Finding the shear strain between [1-100] and [11-20] at which Cr2AlC (P6_3/mmc) reaches a target mean nearest-neighbour distance

In this protocol the shear strain between [1-100] and [11-20] is varied until the mean nearest-neighbour distance of Cr2AlC (P6_3/mmc), calculated with r2SCAN in VASP, matches 2.120 Å within 0.001 Å. Within the present set of calculations, the setting can take only the values 0, +1.12, +2.25 and +3.38 %, and values in between are not accessible.

At 0 %, the starting point of the search, the result is 2.127 Å. The extreme setting used in the first run produced a value that was too high, which leaves only one side of the range open. The run with +2.25 % follows and gives 2.119 Å. That is close enough to the target, so the search stops at this point, having taken two runs.